The share of Te replaced by Se needed for a chosen lattice parameter b in Sb2AsTe2 (C2/m)

For Sb2AsTe2 (C2/m), which share of Te replaced by Se brings the lattice parameter b to 4.17 Å, within 0.01 Å? We calculate it with r2SCAN+D3(BJ), using VASP. The available runs are at 0, 25, 50, 75 and 100 % only.

The first run, at 100 %, gives 4.03 Å.

The first run used a setting at the end of the range. Its result was too low. Only settings on one side remain. The next run uses 75 %. It gives 4.06 Å.

That step went the right way but not far enough, so we go on to 50 %. It gives 4.09 Å.

We moved toward the target but not far enough. The next run, at 25 %, gives 4.14 Å.

Fit a straight line to the last two results and the target lands at roughly 10 %. At 0 %, the nearest setting, we get 4.17 Å.

So 0 % does it, giving 4.17 Å. In total we needed five runs.